Which biaxial strain in the (0001) plane brings the maximum zone-centre phonon frequency without LO shift of GeSb4Te7 (P-3m1) to 154.5 cm⁻¹, within 0.8 cm⁻¹? rVV10 calculations in the unnamed code give the answer. Calculations can be done at -2.4, -1.2, 0, +1.2 and +2.4 % and at no other settings.

Starting at 0 % gives 158.6 cm⁻¹.

This is above the target. With a single run the direction is unclear, so +2.4 % is tried next: 150.3 cm⁻¹.

From the last two runs, a straight line points to about +1.2 %. Running at the nearest setting, +1.2 %, gives 154.5 cm⁻¹.

The target, 154.5 cm⁻¹, is reached within tolerance, so the search ends here after three runs.